We have 13 sheets that contain iodine to choose from. We want one with a minimum direct gap of 1.4 eV, give or take 0.1 eV. Each candidate is calculated in turn with PBE+D3(BJ) in GPAW.

We already know the mean nearest-neighbour distance of each candidate from earlier calculations:

| candidate | form | mean nearest-neighbour distance (Å) |
|---|---|---|
| CuAgI2 | 2 layers | 2.713 |
| Cd2I3Cl | 2 layers | 2.872 |
| CdPbI4 | 2 layers | 3.060 |
| SbI3 | 2 layers | 3.026 |
| CdI2 | parallel, I over I | 3.000 |
| SbAsI6 | 2 layers | 2.896 |
| ZrPI | single layer | 2.700 |
| Bi2I5Br | single layer | 3.022 |
| PbI2 | 3 layers | 3.240 |
| Cd2AsI | single layer | 2.680 |
| AlCuI4 | 2 layers | 2.749 |
| NaGeI3 | single layer | 2.807 |
| SrIF | single layer | 2.814 |

We can lean on earlier results for sheets that contain iodine. In those, crystals with a larger mean nearest-neighbour distance mostly had a larger minimum direct gap. The choice follows this trend.

The first candidate is Cd2AsI. Its minimum direct gap comes out as 0.3 eV.

We are below the target. So we look for a larger mean nearest-neighbour distance. Cd2I3Cl, at 2.872 Å, gives 2.1 eV.

A linear estimate through the last two points gives a mean nearest-neighbour distance of about 2.797 Å. Among the remaining crystals, NaGeI3 is nearest (2.807 Å). We get 2.9 eV.

NaGeI3 moved us away from the target. The mean nearest-neighbour distance alone does not decide the result. The search continues. We are above the target. So we look for a smaller mean nearest-neighbour distance. CuAgI2, at 2.713 Å, gives 1.4 eV.

This is the crystal we were looking for.